Which pressure gives ZnBe2Al2Ni (Pm) the wanted lattice parameter c

The target is a lattice parameter c of 6.2631 Å for ZnBe2Al2Ni (Pm), within 0.0060 Å, and the setting to find is the pressure. The runs used MACE-MPA-0 in MACE. Settings other than 0, 4, 8 and 12 GPa cannot be run.

The first run, at 0 GPa, gives 6.3882 Å. The value so far is too high. Since pressure usually shortens the lattice parameters, the next run was 8 GPa, which gave 6.3009 Å. From a straight line through the last two points, the target falls at about 11.5 GPa. At 12 GPa, the nearest setting, the result is 6.2640 Å. This meets the target of 6.2631 Å within the tolerance, and the search stops after three runs.